**Crystals that contain bromine: screening by effective electron mass**

This entry searches 11 crystals that contain bromine for an effective electron mass of 0.191 mₑ, allowing a deviation of 0.007 mₑ. Each candidate is calculated separately with PBE+D3(BJ) in SIESTA 5.4.2. Previous calculations have established the band gap of all candidates. The values are collected in the table that follows.

| candidate | band gap (eV) |
|---|---|
| RbBr (rock salt) | 4.4 |
| RbPbI2Br (Pmmm) | 2.0 |
| RbK5Br6 (C2/m) | 4.5 |
| CuAg2Br3 (P-3m1) | 0.4 |
| Li2CuBr3 (P-3m1) | 2.4 |
| KSr2AsBr2 (P-6m2) | 0.8 |
| Na3LiBr4 (Pm-3m) | 4.5 |
| NaLi3Br4 (Pm-3m) | 4.9 |
| Na2CuBr3 (P-3m1) | 1.8 |
| CuAgIBr (R3m) | 1.0 |
| Rb3BrCl2 (P-6m2) | 4.4 |

For crystals that contain bromine, previous results indicate that the effective electron mass is mostly larger where the band gap is larger. The choice of the next candidate is based on this trend. The first calculation concerns RbK5Br6, and the result is 0.374 mₑ. Since the value is too high, KSr2AsBr2 is calculated next, its band gap (0.8 eV) being smaller. The result is 0.243 mₑ. A smaller band gap is called for, as the last value was too high. For CuAg2Br3, with a band gap of 0.4 eV, the calculation gives 0.189 mₑ. Its value lies within the tolerance, and this crystal is accordingly the one that was sought. The search required three runs.